## Selection of a crystal from crystals of space group P3m1 that contain oxygen by its mean nearest-neighbour distance

The search is for a crystal among 11 crystals of space group P3m1 that contain oxygen whose mean nearest-neighbour distance is 2.0063 Å within 0.0090 Å. Calculations with PBEsol in Quantum ESPRESSO 7.5 are done for one candidate at a time. The mean atomic mass is already known for every candidate and is listed below.

| candidate | mean atomic mass (u) |
|---|---|
| YAlO3 | 32.78 |
| YAuSO | 83.48 |
| Nb2Mo2CO3 | 54.72 |
| GaAuSO | 78.69 |
| ZnCoSO | 43.09 |
| Zn4CoO5 | 40.04 |
| Mg4SiGeO8 | 23.28 |
| MgZnGeO3 | 35.05 |
| MgZnGe2O4 | 37.37 |
| MgZn5O6 | 37.27 |
| Zn2CdHg3O6 | 78.41 |

The choice was guided by a trend seen in earlier results for crystals of space group P3m1 that contain oxygen: a higher mean atomic mass mostly comes with a larger mean nearest-neighbour distance. The first candidate is GaAuSO, for which a mean nearest-neighbour distance of 2.1584 Å is obtained. The value is too high. A candidate with a lower mean atomic mass, Nb2Mo2CO3 at 54.72 u, was calculated next and yields 2.1543 Å. This is too high, so a crystal with a lower mean atomic mass is taken next: YAlO3, with a mean atomic mass of 32.78 u. It gives 1.9624 Å. From a straight line through the two most recent results, a mean atomic mass of about 37.80 u is expected to meet the target. MgZnGe2O4, with 37.37 u, is nearest among those left and yields 2.0107 Å. This crystal meets the tolerance and is the one that was looked for.